Which of these 9 crystals that contain germanium has an effective electron mass of 0.60 mₑ, within 0.02 mₑ? I calculate the effective electron mass one candidate at a time, with PBE in CP2K. Before computing the values, I relaxed the structures with r2SCAN.

The band gap of every candidate is already known from earlier calculations. I list them here.

| candidate | structure | band gap (eV) |
|---|---|---|
| Mg2SiGeO6 | R3 | 4.7 |
| ZrGe2O6 | C222 | 4.2 |
| HfGeO4 | P-4m2 | 1.2 |
| GeSn5N8 | Pm | 0.5 |
| SiGeO4 | P321 | 3.9 |
| Mg2GeSnO6 | R3 | 3.3 |
| Mg2SiGeSn2O10 | Cm | 2.2 |
| GeO2 | Pccn | 3.3 |
| ZrSi2GeO8 | P3m1 | 4.1 |

For crystals that contain germanium, I know from earlier results that the effective electron mass is mostly larger when the band gap is larger. I pick candidates accordingly.

Starting with Mg2GeSnO6: 0.31 mₑ. That is below the target. Next is ZrGe2O6, with a larger band gap of 4.2 eV. Result: 0.81 mₑ. A linear estimate gives a band gap of about 3.8 eV. Among the remaining candidates, SiGeO4 is closest with 3.9 eV. It gives 0.59 mₑ. So this is the one, and I stop here.